Runs with LDA in SIESTA 5.4.2 are used to find the pressure at which BaZrO3 (cubic perovskite) reaches a mean nearest-neighbour distance of 2.229 Å. A deviation of up to 0.001 Å is accepted. Calculations can be done for 0, 1.5, 3 and 4.5 GPa and for no other setting.

The first run, at 3 GPa, gives 2.236 Å.

The current value is too high. The next setting follows from physics, because pressure usually brings the atoms closer together. We choose 4.5 GPa. It yields 2.230 Å. This is close enough to the target of 2.229 Å. The search is complete.